We determine at what biaxial strain in the (001) plane the volume per atom of CdHgTeSe (Pmm2) comes to 33.253 Å³ within a tolerance of 0.040 Å³. The calculations are carried out with PET-OMat-S in UPET. The setup permits computations at -3, -2, -1 and 0 %, and no further settings are included in the series.

We begin at -2 %, where the calculation yields 32.989 Å³. As the current result is too low and stretching a crystal usually gives it more volume, the search continues on the side this indicates, with 0 %. That run gives 33.457 Å³. Drawing a straight line through the two most recent results, we estimate that the target is reached near -0.9 %. We therefore run at -1 %, the closest available setting, and obtain 33.231 Å³. That is close enough to the target, so the search stops at this point, having taken three runs.